## Selecting from crystals that contain silicon by minimum direct gap

Which of 10 crystals that contain silicon has a minimum direct gap of 0.85 eV, within 0.10 eV? We calculate the minimum direct gap one candidate at a time with PBE in SIESTA 5.4.2. The calculations use structures previously relaxed with PBEsol.

The mean atomic mass, already known, is listed for each candidate:

```
candidate            mean atomic mass (u)
ZrSi5N8 (Pm)                         24.6
Si9Ge (I-4)                          32.5
SiGe (R3m)                           50.4
Si3Ge3N8 (P-6)                       29.6
Ti3SiO8 (R-3)                        25.0
SiC2N4 (Pm)                          15.4
SiO2 (rutile)                        20.0
Sr2Ca2SiGe (Pmn2_1)                  59.4
Si3Ge3N8 (Cc)                        29.6
Si5SnC6 (Cm)                         27.6
```

Earlier results show that crystals that contain silicon with a higher mean atomic mass mostly have a smaller minimum direct gap. The selection follows this trend.

Sr2Ca2SiGe is tried first, with a minimum direct gap of 0.43 eV.

Since the value lies below the target, we turn to SiGe, whose mean atomic mass is lower at 50.4 u. It gives 0.81 eV.

With this result, the crystal matching 0.85 eV is found.